## Setting the density of states near the Fermi level of MnAlCo2 (Heusler) by varying the share of Co replaced by Ni

Using VASP with LDA, runs at several settings were made to find the share of Co replaced by Ni at which the density of states near the Fermi level of MnAlCo2 (Heusler) is 0.621 states/eV per atom, within 0.007 states/eV per atom. For the structures, I used geometries that had been relaxed earlier with PBEsol. Only the settings 0, 6.25, 12.5 and 25 % were available for the runs.

A first run was made at 12.5 % and gave 0.635 states/eV per atom.
Since the value is too high and a single run cannot tell which direction to move in, a second run at 6.25 % was needed, and it gives 0.666 states/eV per atom.
Since the last change moved the value away from the target, I went to the other side instead, to 25 %, where the result is 0.617 states/eV per atom.
This value is sufficiently close to the target, and so no further runs were needed.
By interpolating between the runs, exactly 0.621 states/eV per atom would correspond to a setting of about 22.22 %.